Question: which of these 9 crystals that contain hafnium reaches an effective hole mass of 1.594 mₑ, within 0.040 mₑ? I answer it by calculating candidates one by one with LDA in GPAW 26.7.0.

From earlier calculations, the candidates have the following band gaps.

```json
[
  {"candidate": "HfNiSn", "structure": "half-Heusler", "band gap (eV)": 0.418},
  {"candidate": "Hf2CN4", "structure": "P-3m1", "band gap (eV)": 2.477},
  {"candidate": "HfPdGe", "structure": "half-Heusler", "band gap (eV)": 0.646},
  {"candidate": "Sr3HfTi2O9", "structure": "P-3m1", "band gap (eV)": 2.259},
  {"candidate": "Hf3Ge3N8", "structure": "C2", "band gap (eV)": 1.597},
  {"candidate": "HfSnO4", "structure": "Cmmm", "band gap (eV)": 2.469},
  {"candidate": "HfNiGe", "structure": "half-Heusler", "band gap (eV)": 0.638},
  {"candidate": "HfSnO3", "structure": "R-3", "band gap (eV)": 2.039},
  {"candidate": "Hf3TiSi2C6", "structure": "P31m", "band gap (eV)": 0.517}
]
```

I choose using a trend from earlier results for crystals that contain hafnium: where the band gap is larger, the effective hole mass is mostly larger as well. First I calculate Hf3TiSi2C6: 0.607 mₑ. Since that falls short, I pick HfSnO4, with the larger band gap of 2.469 eV. Its result is 1.621 mₑ. This is the crystal I was looking for, found after two runs.